A search among crystals of three elements for a chosen minimum direct gap

Here the question is which of 9 crystals of three elements reaches a minimum direct gap of 3.1 eV, give or take 0.1 eV. The minimum direct gap is computed for one candidate at a time, with PBEsol+U in Quantum ESPRESSO.

For each candidate, the mean nearest-neighbour distance is available from earlier calculations:

| candidate | mean nearest-neighbour distance (Å) |
|---|---|
| K2ZnO2 (Immm) | 2.258 |
| TiSiO4 (F-43m) | 1.651 |
| InCuO2 (P6_3/mmc) | 1.927 |
| MgZnO2 (P3m1) | 1.975 |
| SiGeO4 (Cmmm) | 1.809 |
| Zr3TiO8 (P-43m) | 1.997 |
| FeRuTe4 (P2/m) | 2.590 |
| MgCd2O3 (P-3m1) | 2.246 |
| InCuSe2 (P6_3/mmc) | 2.374 |

Among crystals of three elements, a larger mean nearest-neighbour distance has mostly gone with a smaller minimum direct gap in earlier results. This guides which candidate to try next.

First, MgZnO2 is calculated, with a result of 2.1 eV. The result lies below the target, so we pick SiGeO4, whose mean nearest-neighbour distance of 1.809 Å is smaller. Its result is 3.1 eV. With this result inside the tolerance, the search stops here, after two runs.